Which of these 13 crystals that contain sulfur comes to an effective electron mass of 0.08 mₑ, within 0.02 mₑ? Each is calculated in turn with PBE+D3 using SIESTA. Earlier calculations give the minimum direct gap of each candidate:

| candidate | structure | minimum direct gap (eV) |
|---|---|---|
| Ga7InSe4S4 | Cm | 0.94 |
| BiSBr | Pnma | 1.88 |
| Ga2SeS | P6_3mc | 1.01 |
| Cd3HgSeS3 | Pm | 0.58 |
| In2SeS | P-6m2 | 0.33 |
| MgHgS2 | P-4m2 | 1.35 |
| MgCd5Se4S2 | P3m1 | 1.02 |
| CuH4C5SN3 | P2_1 | 1.26 |
| Ga4TeSeS2 | P3m1 | 0.40 |
| Cd6TeSeS4 | R3 | 0.89 |
| Al8Te3Se3S2 | Pm | 1.03 |
| Zn6TeSeS4 | R3 | 1.57 |
| Zn2HgS3 | P6_3mc | 0.93 |

The choice of candidate follows a pattern seen earlier for crystals that contain sulfur. Where the minimum direct gap is larger, the effective electron mass is mostly larger as well.

Starting with MgCd5Se4S2, we obtain an effective electron mass of 0.12 mₑ. The last value is too high. A smaller minimum direct gap points to Ga2SeS, at 1.01 eV, which gives 0.15 mₑ. For Ga2SeS the value went the wrong way, although the rule of thumb suggested otherwise. The minimum direct gap alone does not decide the outcome. Since the value exceeds the target, Ga7InSe4S4 follows, with a smaller minimum direct gap of 0.94 eV. It yields 0.14 mₑ. To lower the result, we choose Zn2HgS3, whose minimum direct gap of 0.93 eV is smaller. The calculation gives 0.13 mₑ. This is too high, so a crystal with a smaller minimum direct gap is next: Cd6TeSeS4, with 0.89 eV. It gives 0.11 mₑ. Too high. The next candidate should have a smaller minimum direct gap, so we take Cd3HgSeS3 (0.58 eV). Its result is 0.08 mₑ. This result lies within the tolerance, which identifies the crystal being searched for.